## Dependence of the minimum optical phonon frequency of ZnS (zinc blende) on biaxial strain in the (111) plane

This section determines, by PBE calculations in VASP, the biaxial strain in the (111) plane that brings the minimum optical phonon frequency of ZnS (zinc blende) to 268.13 cm⁻¹ within 1.00 cm⁻¹. Only the settings -2, -1, +1 and +2 % can be computed.

Starting at +2 %, the result is 242.06 cm⁻¹. With -1 %, the next run gives 265.15 cm⁻¹. This setting was chosen because the first run, made at the outermost available setting, gave a value below the target, which leaves settings on one side only. The last step moved in the right direction but not far enough, so the next run is at -2 %, further on. It gives 270.35 cm⁻¹. The search ends without a setting within the tolerance. The neighbouring settings -2 % and -1 % give results on either side of 268.13 cm⁻¹. The nearest result is that of -2 %, 270.35 cm⁻¹. A straight line between the two results gives the target at approximately -1.6 %.

The runs are summarized in the following table, in chronological order.

| strain (%) | min. optical phonon at Γ (cm⁻¹) |
|---|---|
| 2 | 242.06 |
| -1 | 265.15 |
| -2 | 270.35 |